For Y3Sc2InN6 (Pm), the question was at which shear strain between [100] and [010] its mean nearest-neighbour distance would equal 2.2831 Å, within 0.0008 Å. It was answered with PET-MAD-S 1.6+D3(BJ) calculations run in UPET 0.3.1. The settings open to the runs were limited to 0, +1.8, +3.6 and +5.4 %.

The first calculation was done at 0 % and gave 2.2986 Å.
Starting from an extreme setting gave a value that was too high. With every remaining setting on one side, +1.8 % was tried next, and the result was 2.2952 Å.
Still short of the target, the search went further in the same direction, to +3.6 %. The value there was 2.2903 Å.
The straight line through the two latest points met the target at about +6.2 %. At +5.4 %, the nearest available setting, the result was 2.2834 Å.
The result matched the target of 2.2831 Å within the tolerance, and no further runs were made.

The table below lists all runs described above, in the order in which they were made.

\begin{tabular}{lr}
\hline
strain (\%) & mean nearest-neighbour distance (Å) \\
\hline
0 & 2.2986 \\
1.8 & 2.2952 \\
3.6 & 2.2903 \\
5.4 & 2.2834 \\
\hline
\end{tabular}